Finding a crystal with a given volume per atom among crystals of two elements

The task is to pick, from 9 crystals of two elements, one with a volume per atom of 21.4 Å³, allowing 0.8 Å³ either way. The volume per atom of each candidate is calculated with PBE in the unnamed code, one at a time.

To guide the search, we can use the mean atomic mass of each candidate, which is already known and given in the table.

| candidate | structure | mean atomic mass (u) |
|---|---|---|
| Zn3F | Cmmm | 53.8 |
| TiO2 | P4_2/nmc | 26.6 |
| BeI | CsCl type | 68.0 |
| Li3H8 | P-6m2 | 2.6 |
| AgCl | NiAs type | 71.7 |
| V2Si | antifluorite | 43.3 |
| RhSi | P2_13 | 65.5 |
| RbBi3 | Cu3Au type | 178.1 |
| InTe4 | Pm-3m | 125.0 |

Among crystals of two elements, earlier results show that the volume per atom is mostly larger when the mean atomic mass is higher. This guided which candidate we tried.

We start with InTe4. Its volume per atom is 40.0 Å³.

Since we are above the target, we look for a lower mean atomic mass. For TiO2 it is 26.6 u, and the result is 10.2 Å³.

The last two results define a straight line, which meets the target at a mean atomic mass of about 63.6 u. Of the remaining candidates, RhSi with 65.5 u is nearest to this, and it gives 13.1 Å³.

The result is below the target. Following the rule of thumb, we turn to a higher mean atomic mass and try AgCl (71.7 u), which gives 21.9 Å³.

This crystal is therefore the one we set out to find, with 21.4 Å³ as the target, and no further candidates needed checking.